Goal: the pressure at which the lattice parameter c of BaSrZr2S6 (P-6m2) reaches 6.2622 Å, within 0.0040 Å. Calculations use PBE in CP2K. The choice is limited to 0, 0.5, 1 and 2 GPa. Runs at other settings are not possible.

At 2 GPa, the first calculation gives 6.1838 Å. The result is too low. From physics, pressure usually shortens the lattice parameters. That points to 1 GPa as the next setting. 1 GPa gives 6.2205 Å.

Drawing a straight line through the two latest runs points to about −0.14 GPa. So the next run is at 0 GPa, which gives 6.2597 Å. This lies within the tolerance. The search ends.